I looked for the share of S replaced by Bi at which CaS (rock salt) has a lattice parameter a of 5.8592 Å, allowing 0.0100 Å either way, using PBEsol in the unnamed code. Runs are possible only at the following settings: 0, 6.25, 12.5 and 25 %.

The calculation at 0 %, the first of the series, gave 5.6331 Å. 6.25 % was tried next, because the first run, made at the end of the range of settings, gave a value that was too low and left candidates on one side only. It gave 5.6899 Å.

On a straight line through the two latest runs, the target falls at about 24.9 %. The run at 25 %, the closest available, gave 5.8644 Å. With this result the target is met within the tolerance, after three runs.